Target: mean nearest-neighbour distance of NiPdSi2 (P2_1) equal to 2.4040 Å, tolerance 0.0030 Å. Variable: biaxial strain in the (100) plane. Method: PBEsol. Program: VASP. Runs are available only at the following settings: 0, +1.5, +3 and +4.5 %.

The first run is made at +4.5 % and gives 2.3453 Å.

Run 1 was made at an extreme setting, and its result was too low. The search therefore continues on one side only, with +3 %. Result: 2.3631 Å.

The last two results, joined by a straight line, put the target near -0.4 %. The run is made at 0 %, the closest available setting, and gives 2.4020 Å.

The search is terminated: the tolerance is satisfied after three runs.